Objective: one of 11 crystals of three elements with a maximum zone-centre phonon frequency without LO shift of 639.9 cm⁻¹, to within 20.0 cm⁻¹. Method: SevenNet-0 in SevenNet, one candidate per run.

Previously calculated mean nearest-neighbour distances for all candidates are as follows.

| candidate | mean nearest-neighbour distance (Å) |
|---|---|
| Zr3TiSe8 (Amm2) | 2.589 |
| V6GeSn (Pm-3) | 2.398 |
| ThCo2Ge2 (P4/nmm) | 2.553 |
| Ta2Si3Ge (C2) | 2.614 |
| AlCuAg (P3m1) | 2.602 |
| CoNi2Sn6 (I4/mmm) | 2.698 |
| Zr2HfN3 (P2/m) | 2.274 |
| CaNbO3 (cubic perovskite) | 2.192 |
| AlCuF4 (R-3m) | 1.988 |
| CaZnO2 (P-4m2) | 2.097 |
| Co3Sn2Te2 (R-3m) | 2.542 |

For crystals of three elements, a lower maximum zone-centre phonon frequency without LO shift is mostly found together with a larger mean nearest-neighbour distance, according to earlier results. Candidates are chosen accordingly.

The first candidate, Co3Sn2Te2, gives a maximum zone-centre phonon frequency without LO shift of 310.5 cm⁻¹. The last value lies below the target. Moving to a smaller mean nearest-neighbour distance, CaZnO2 (2.097 Å) is calculated, and 454.1 cm⁻¹ is obtained. The value falls short of the target. AlCuF4, whose mean nearest-neighbour distance is smaller at 1.988 Å, is calculated next. It gives 638.2 cm⁻¹. AlCuF4 meets the target with 638.2 cm⁻¹ (target 639.9 cm⁻¹), after three runs.